For SrFePt (Imma), we look for the strain along [100] under uniaxial stress that gives a uniaxial stress of -1.43 GPa, accepting a deviation of 0.20 GPa. The runs are done with VASP 6.6.1 at the PBEsol level. For this question, only the settings -2.4, -1.2, +1.2 and +2.4 % are open to us in the runs.

We start at +2.4 % and obtain 2.20 GPa. Known from physics: more stretching needs more tensile stress. With the current value too high, the search moves to +1.2 % and obtains 1.16 GPa.

Since the last step moved toward the target but fell short, we continue in the same direction to -2.4 %, which yields -2.74 GPa. The last two runs, joined by a straight line, point to roughly -1.2 %. At -1.2 %, the nearest setting available, the result is -1.30 GPa. With this, the target of -1.43 GPa is met within the tolerance, and the search stops.

Below, the runs described in this section are listed in the order in which they were done.

| strain (%) | uniaxial stress (GPa) |
|---|---|
| 2.4 | 2.20 |
| 1.2 | 1.16 |
| -2.4 | -2.74 |
| -1.2 | -1.30 |